We search 11 films with (100) faces that contain arsenic for one with a work function of 2.07 eV to within 0.06 eV. Candidates are calculated one after another using PBE in the unnamed code.

For each candidate, the mean nearest-neighbour distance from earlier calculations is given in the table below.

```
candidate         crystal structure                     film  mean nearest-neighbour distance (Å)
Ta2AsP(100)                    Imm2                    8.4 Å                               2.5024
TaNbAsP(100)                   Imm2                    8.4 Å                               2.5034
Mn4Al2SbAs(100)                   –  10 Å, As at the surface                               2.5397
AlNi2As(100)                 Pmn2_1                   10.6 Å                               2.3527
AlFe6AsN2(100)                I-42m                   10.4 Å                               1.9656
WAs2(100)                      C2/m                    8.0 Å                               2.5805
Al5GaAs6(100)                  C2/m                    6.7 Å                               2.5754
Sr8Ca4As6O3(100)                  –   7 Å, Ca at the surface                               2.7428
GaIn4Bi3As2(100)              I-4m2                    9.2 Å                               2.7620
CsRb4Ca2As3(100)             I4/mmm                    8.2 Å                               3.3045
GaNi2As(100)                 Pmn2_1                   10.4 Å                               2.3432
```

Among films with (100) faces that contain arsenic, a larger mean nearest-neighbour distance has mostly gone together with a smaller work function in earlier results, and the choice of candidates is guided by this.

The first candidate is Sr8Ca4As6O3(100), with a work function of 3.12 eV.

Since the result is too high, the next candidate should have a larger mean nearest-neighbour distance. We choose CsRb4Ca2As3(100), with 3.3045 Å, and obtain 2.04 eV.

With this result, the crystal sought has been found, after two runs in total.